For Ta2C (CdI2 type), the strain along [0001] under uniaxial stress is to be found at which the phonon-limited resistivity at 300 K equals 14.82 μΩ cm to within 0.06 μΩ cm. The question is answered by calculations with PBEsol, using the unnamed code. No settings other than 0, +1, +2 and +3 % were considered in the calculations.

The first run, at +2 %, gives 15.63 μΩ cm. The value is too high. Since one run does not show which way to go, a second run is made at 0 %. It gives 14.82 μΩ cm. The deviation from the target is within the tolerance. The search was therefore closed.